### Picking a crystal with a given minimum direct gap from crystals that contain sulfur

Using mBJ in VASP 6.6.1, we calculate the minimum direct gap of 14 crystals that contain sulfur one by one until one comes within 0.10 eV of 1.42 eV. All geometries were relaxed with r2SCAN beforehand.

Known mean atomic mass of the candidates:

```
candidate          mean atomic mass (u)
InAsS4 (I-4)                       53.0
AlInHgTe2S2 (C2)                   94.5
CdS (zinc blende)                  72.2
AlAuS2 (R-3m)                      72.0
SnS (Cmcm)                         75.4
CuAgS (Cmcm)                       67.8
GeS2O6 (P2_1/c)                    25.9
Cu2B2SeS3 (C2)                     40.5
MgZn2SeS2 (I-4m2)                  49.7
HgS (wurtzite)                    116.3
Pb8Se5S3 (C2/m)                   134.3
Y4MgZnS8 (F-43m)                   50.1
MgSnS3 (Cm)                        47.8
Cd3Hg3SeS5 (P3m1)                  98.2
```

In earlier results for crystals that contain sulfur, the crystals with a smaller minimum direct gap were mostly the ones with a higher mean atomic mass, so we use the mean atomic mass to guide the search.

1. The first candidate, InAsS4, gives 3.15 eV.
2. Too high, so the next candidate should have a higher mean atomic mass. We take AlInHgTe2S2 (94.5 u) and get 1.58 eV.
3. From the last two results, a straight line suggests a mean atomic mass of about 98.7 u. Among the remaining crystals, Cd3Hg3SeS5 with 98.2 u is closest. It gives 1.15 eV.

We stopped here without a match. Going by the results so far and the rule we searched with, the crystal we want should have a mean atomic mass between 94.5 u and 98.2 u, but none of the untried candidates falls in that range. The closest we got was AlInHgTe2S2, at 1.58 eV.